**Finding the biaxial strain in the (0001) plane that gives Sc2AlGaO6 (P-6m2) a chosen mean nearest-neighbour distance**

At which biaxial strain in the (0001) plane does the mean nearest-neighbour distance of Sc2AlGaO6 (P-6m2) reach 1.9541 Å, within 0.0005 Å? Calculations with SevenNet-l3i5 in SevenNet answer this. The possible settings are -3, -2, -1 and 0 %. Values between them were not calculated.

At −2 %, the first result is 1.9496 Å.

The last result was too low. In general, stretching a crystal usually moves its atoms apart. This led to −1 % as the next setting, with a result of 1.9538 Å.

The result lies within the tolerance. No further runs were needed.